We look for the biaxial strain in the (001) plane at which MoCl3 (C2/m) has a maximum atomic spin moment of 1.44 μB, within 0.01 μB, using HSE06@PBE in GPAW. The structures used here come from an earlier relaxation with rVV10. Keep in mind that runs can be done only at -3.6, -2.4, -1.2 and 0 %.

The first run, at 0 %, gives 1.53 μB.

Starting from an extreme setting gave a value that is too high. That leaves settings on one side only, and the next run, with -2.4 %, gives 1.45 μB.

This result is close enough to 1.44 μB, so we stop here.